# Solution: a crystal among crystals that contain chromium with a set band gap

We search 8 crystals that contain chromium for a band gap of 1.05 eV, allowing 0.10 eV. The candidates are calculated one after another with HSE06, using VASP 6.6.1. The geometry of each crystal was taken from a previous relaxation with PBEsol.

For all candidates, the mean atomic mass is known in advance:

```
candidate      structure  mean atomic mass (u)
Cr3Ag2TeSe4S2         P3                  73.3
TaCrSe4             Cmmm                  91.5
CrN            rock salt                  33.0
TiNbCrN3           P-3m1                  39.1
CrAgO2              C2/m                  48.0
La2CrFeO6            R-3                  48.2
Li2CrCoO4           C2/m                  23.6
NaLiCrO4            Cmcm                  20.8
```

Among crystals that contain chromium, a higher mean atomic mass mostly goes with a smaller band gap, according to earlier results. We use this to choose the next candidate.

The first candidate is CrN, with a band gap of 0.00 eV. Since the value is too low, we choose NaLiCrO4, whose mean atomic mass is lower, at 20.8 u. Its result is 3.96 eV. A linear estimate based on the last two results points to a mean atomic mass of about 29.8 u. We take Li2CrCoO4, whose mean atomic mass of 23.6 u is closest among those left, and get 3.73 eV. The search therefore ends without a match. Taken together, the results so far and the rule that guided the search place the mean atomic mass of the wanted crystal between 23.6 u and 33.0 u, yet none of the untried candidates falls in that range. The nearest value came from CrN, at 0.00 eV. This conclusion rests on three runs.